Target: a bulk modulus of 239.3 GPa, within 6.0 GPa, among 14 crystals of space group Cmmm. Each candidate is calculated in turn with PBE in the unnamed code. For each candidate, the mean nearest-neighbour distance is already known from earlier calculations:

| candidate | mean nearest-neighbour distance (Å) |
|---|---|
| BaSrPb2O6 | 2.30 |
| TiSiO4 | 1.84 |
| Ba3Zr2SnO9 | 2.27 |
| NbSiO4 | 1.84 |
| BaSrHf2O6 | 2.23 |
| Ti2Sn3O10 | 2.00 |
| W3MoSi8 | 2.61 |
| YIn3N4 | 2.35 |
| Cs2Rb3KBr6 | 3.63 |
| Hf2Sn3O10 | 2.09 |
| Al6CoNi3Ru2 | 2.50 |
| Zr2Sn3O10 | 2.10 |
| Ti6CN5 | 2.12 |
| NaLaHf2O6 | 2.18 |

Among crystals of space group Cmmm, a larger mean nearest-neighbour distance has mostly gone with a lower bulk modulus in earlier results, and the search uses this as a guide.

A first calculation for BaSrPb2O6 returns 101.6 GPa. Too low. Moving to a smaller mean nearest-neighbour distance, the next candidate is TiSiO4 (1.84 Å), which gives 235.4 GPa. Target of 239.3 GPa met. This crystal is the one the search was after.